We are looking for a crystal among 10 point defects in crystals that contain molybdenum with a change in volume per atom of 1.0 %, give or take 0.1 %. Each candidate is calculated in turn with PET-OMAD-S+D3(BJ) in UPET 0.3.1. From previous calculations, we already know the distance to the site's neighbours of every candidate. They are listed below.

```
candidate  crystal structure                      defect  mean distance to neighbours (Å)
CdMoTeO6             P-42_1m  Zn-doped, cell of 36 atoms                            2.003
MoSiSn                P3_212                    11.1% Al                            2.676
WMoSe2S2               P-6m2   N-doped, cell of 24 atoms                            2.039
WMo2Se6                   Cm  As-doped, cell of 27 atoms                            2.552
WMoSeS3                   Pm  Br-doped, cell of 24 atoms                            2.554
MoSeS                   P3m1  Bi-doped, cell of 36 atoms                            2.849
Mo2SeS3               Pmn2_1  Cl-doped, cell of 24 atoms                            2.458
WMoTe2Se2              P-6m2  As-doped, cell of 24 atoms                            2.561
Mo4Se5S3                P3m1                     11.1% P                            2.432
MoTeSe                 P-3m1   S-doped, cell of 24 atoms                            2.395
```

Earlier results for point defects in crystals that contain molybdenum show that those with a larger distance to the site's neighbours mostly have a larger change in volume per atom. We use that to pick the next candidate.

First up is MoSiSn with 11.1% Al, with a change in volume per atom of -1.4 %. The result is below the target, so we move to a larger distance to the site's neighbours and try Bi-doped MoSeS, at 2.849 Å. It gives 1.0 %. The result falls inside the tolerance, so this crystal is the one we were after.